Sought: the share of Sr replaced by La that brings the density of SrCa (CsCl type) to 3.46 g/cm³, within 0.07 g/cm³. Each run uses PBE in SIESTA 5.4.2. Runs are restricted to 0, 25, 50, 75 and 100 %, and the search is confined to these settings.

The first run, at 25 %, gives 2.68 g/cm³. Since the result is too low and a single run says nothing about direction, 50 % is tried next. The result is 3.05 g/cm³. A linear estimate puts the target at roughly 78 %, so the next run is at 75 %, the closest setting. It gives 3.43 g/cm³. Since the result is within the tolerance, the search ends.

Taken together, the runs form the sequence shown in the table below, from first to last.

| share replaced (%) | density (g/cm³) |
|---|---|
| 25 | 2.68 |
| 50 | 3.05 |
| 75 | 3.43 |